# Finding the pressure at which SiS2 (I-42d) reaches a target effective electron mass

We sought the pressure at which the effective electron mass of SiS2 (I-42d) reaches 0.37 mₑ, within 0.01 mₑ, using PBEsol calculations in the unnamed code. Only the settings 0, 1.5, 3 and 6 GPa are accessible in the present set of runs.

At 0 GPa, the initial calculation yields 0.50 mₑ. 1.5 GPa was tried next, because the first run, made at the end of the range of settings, gave a value that was too high and left candidates on one side only. It gave 0.45 mₑ. A straight line through the last two runs reaches the target at about 3.9 GPa. The nearest available setting, 3 GPa, gives 0.42 mₑ. The linear estimate from the last two runs is about 5.5 GPa. Choosing the nearest setting, 6 GPa, gives 0.37 mₑ. No further settings were tried, as this value falls within the tolerance. The search thus required four runs.